The question is at which biaxial strain in the (001) plane the minimum direct gap of Mg2C3 (Pnnm) reaches 3.41 eV, within 0.03 eV. Calculations with HSE06 in VASP answer it. Only the settings -2, -1, 0, +1 and +2 % are available for runs.

The first setting is 0 %. It yields 3.55 eV. This is above the target. A second point is needed to see the trend. It is taken at +1 % and gives 3.40 eV. The target of 3.41 eV is met within the tolerance. The search stops here.